Mo2Se3S (P3m1): minimum direct gap against biaxial strain in the (0001) plane

At which biaxial strain in the (0001) plane does the minimum direct gap of Mo2Se3S (P3m1) come to 1.471 eV? The answer is found by calculations with HSE06@PBE in GPAW. A deviation of up to 0.020 eV is accepted. Before these calculations, the structures had been relaxed with r2SCAN+D3(BJ). Only the settings -1, 0, +1 and +2 % are available for runs.

The search starts at 0 %. The result is 1.687 eV. The result lies above the target. The direction of change is not yet known. The next run, at +2 %, gives 1.467 eV. The result matches the target of 1.471 eV within the tolerance. No further runs are needed.